## Target maximum gap near the Fermi level within a group of point defects in crystals that contain boron

Among 10 point defects in crystals that contain boron, which one has a maximum gap near the Fermi level of 2.7 eV, within 0.1 eV? PBEsol calculations in VASP are run for one candidate at a time.

Earlier calculations give the distance to the site's neighbours of each candidate:

```
candidate  crystal structure                                                                defect  mean distance to neighbours (Å)
AlBN2                   P3m1    Mg-doped, −2% biaxial strain in the (0001) plane, cell of 32 atoms                           1.9205
Al2BAsP2               I-4m2                                            Zn-doped, cell of 30 atoms                           2.4425
K3Na3B2S6                P-1                                            Sb-doped, cell of 28 atoms                           2.2163
AlBAs2            I2_12_12_1                                            Se-doped, cell of 32 atoms                           2.2436
FeBO3                   R-3c                                            Mg-doped, cell of 40 atoms                           2.0865
Ga2B3N5                   Cm                                            Zn-doped, cell of 30 atoms                           1.9429
GaBAsP                   R3m  Zn-doped, −1.2% biaxial strain in the (0001) plane, cell of 28 atoms                           2.2882
Al2GaBP4                Pmm2                                            Ge-doped, cell of 32 atoms                           2.4292
ScBO3                   R-3c                                                              12.5% Sn                           2.2254
AlBO3                   R-3c                                            Si-doped, cell of 40 atoms                           1.6504
```

For point defects in crystals that contain boron, earlier results indicate that the maximum gap near the Fermi level is mostly smaller where the distance to the site's neighbours is larger. The search uses this to decide which candidate to try.

First candidate: Mg-doped AlBN2, with 3.4 eV.

That is too high. So the next candidate has a larger distance to the site's neighbours: Mg-doped FeBO3, with 2.0865 Å. It gives 0.2 eV.

A straight line through the last two points meets the target near a distance to the site's neighbours of 1.9568 Å. Among those left, Zn-doped Ga2B3N5 is nearest with 1.9429 Å. Its result is 2.7 eV.

This is the crystal searched for. The search ends.